Finding the biaxial strain in the (0001) plane that gives WMoTe2Se2 (P3m1) its wanted volume per atom

Calculations with PBE+D3(BJ) in GPAW 26.7.0 tell us at which biaxial strain in the (0001) plane the volume per atom of WMoTe2Se2 (P3m1) equals 21.572 Å³ within 0.030 Å³. The available runs use -1.5, -1, -0.5 and 0 %, and nothing lies in between.

The first run, at -1.5 %, gives 21.231 Å³. So far the value is too low. We know that stretching a crystal usually gives it more volume. This points to -1 % as the next setting, and it yields 21.400 Å³. The last two runs, joined by a straight line, point to about -0.49 %. At -0.5 %, the nearest available setting, we find 21.571 Å³. This lies within the tolerance, so the search stops after three runs.